Which of 12 crystals that contain yttrium reaches an effective hole mass of 0.59 mₑ within 0.07 mₑ? We answer this by calculating each candidate in turn with PBEsol in VASP. The following table collects the minimum direct gap of the candidates, taken from earlier calculations.

```
candidate    structure  minimum direct gap (eV)
YGa2InO6         P-3m1                     2.20
CaYScTe2Se2       P2/m                     0.50
KYTe2             R-3m                     2.08
YAl2GaN4          P3m1                     2.26
Y2Sc2InN5         Immm                     0.59
YSc2Al2N5         Immm                     0.73
YAlN2              R3m                     2.49
Y6ScInN8          R-3m                     0.77
YGaN2         I4_1/amd                     1.54
Y3ScO6            P3m1                     4.14
YCuS2            P-4m2                     1.62
YSc2AlInN5        Imm2                     0.85
```

The choice follows a trend in earlier results for crystals that contain yttrium: a larger minimum direct gap usually comes with a larger effective hole mass.

The first candidate is YCuS2, and its effective hole mass comes out as 1.46 mₑ. Since the value lies above the target, we choose a smaller minimum direct gap and calculate CaYScTe2Se2 (0.50 eV), which gives 0.26 mₑ. From a linear estimate, the target lies at a minimum direct gap of about 0.81 eV. Among the candidates left, YSc2AlInN5 is closest with 0.85 eV, giving 0.43 mₑ. A linear estimate from the last two results suggests a minimum direct gap of about 1.18 eV. Among those left, YGaN2 is nearest, at 1.54 eV. Its result is 0.52 mₑ. That matches the target of 0.59 mₑ, and the search stops after four runs.